At which strain along [11-20] under uniaxial stress does the volume per atom of ZnS (P6_3mc) come to 19.421 Å³, within 0.006 Å³? We answer this with calculations using r2SCAN in VASP 6.6.1. The setup permits runs at -1.5, -1, -0.5 and 0 %. No intermediate or further settings enter the calculation.

At 0 %, the first calculation yields 19.552 Å³. So far the value is too high. We know that stretching a crystal usually gives it more volume. The next run therefore uses -0.5 % and returns 19.509 Å³. A straight line through the last two runs reaches the target at about -1.52 %. The nearest available setting is -1.5 %, and it gives 19.424 Å³. The result meets the target of 19.421 Å³ within the tolerance, so the search stops here.